### VB2 (P6/mmm): pressure required for a given electron mean free path at 300 K

The question was at which pressure the electron mean free path at 300 K of VB2 (P6/mmm) would be 11.59 nm, with a tolerance of 0.10 nm. It was answered by runs with PBEsol in the unnamed plane-wave code. Calculations could be carried out only at 0, 5, 10 and 15 GPa.

The search began at 0 GPa, where the calculation gave 9.87 nm. The first run, at an extreme setting, had fallen short of the target. With only one direction open, 5 GPa came next. Its result was 10.56 nm. Since the previous step had not gone far enough, the next run went on to 10 GPa. It gave 11.26 nm. The result had moved toward the target without reaching it, so 15 GPa, further in the same direction, was tried next and gave 11.94 nm. Neither 10 GPa nor 15 GPa gave a result within the tolerance, although the two settings were neighbours and their results enclosed the target of 11.59 nm. Of the two, 10 GPa was closer, with 11.26 nm. The target would have been reached at about 12.4 GPa on a straight line between them.